Which of 11 crystals that contain antimony has a minimum direct gap of 3.952 eV within 0.090 eV is determined by PBE0@PBE calculations in GPAW, one candidate at a time. Structural relaxation preceded these calculations and was done with r2SCAN.

For all candidates, the mean atomic mass is known beforehand:

| candidate | structure | mean atomic mass (u) |
|---|---|---|
| K2TaSbO6 | P4/mmm | 48 |
| MgSb2O6 | P4_2/mnm | 40 |
| B2SbP | R3m | 44 |
| Al3SbAs2 | P3m1 | 59 |
| AlGa2Sb2As | Imm2 | 81 |
| KMgSb | P4/nmm | 62 |
| AlSb | zinc blende | 74 |
| CsK2Sb | Heusler | 83 |
| B3Sb2As | Imm2 | 58 |
| Al2Ga3Sb5 | Imm2 | 87 |
| Na3Sb | P6_3/mmc | 48 |

The choice is guided by earlier results for crystals that contain antimony: where the mean atomic mass is higher, the minimum direct gap is mostly smaller.

1. We start with AlGa2Sb2As, which gives 1.493 eV.
2. This is too low, so a crystal with a lower mean atomic mass is next: MgSb2O6, at 40 u. It gives 3.946 eV.

This is within tolerance of the target, 3.952 eV, so this crystal is the one sought. The search took two runs.